We seek the pressure at which IrO2 (rutile) has a mean nearest-neighbour distance of 1.943 Å, to within 0.001 Å, and we use PBEsol in VASP to find it. Our calculations admit no settings other than 0, 3, 6, 9 and 12 GPa.

The search opens with a run at 0 GPa. It yields 1.959 Å. So far the value is too high. Given that pressure usually brings the atoms closer together, the search turns to 3 GPa, where the calculation yields 1.952 Å. The last two runs, joined by a straight line, point to roughly 6.9 GPa. We choose 6 GPa, the nearest available setting, and find 1.945 Å.

The direction is correct, yet the step falls short. The next run, at 12 GPa, lies further on and yields 1.932 Å. The results at 6 GPa and 12 GPa bracket the target. We therefore calculate at 9 GPa, between them, and find 1.938 Å. Both 6 GPa and 9 GPa, two adjacent settings, miss the tolerance, although their results enclose the target 1.943 Å. The best available choice is 6 GPa, with 1.945 Å. Linear interpolation between the two results gives about 6.9 GPa as the point where the target lies.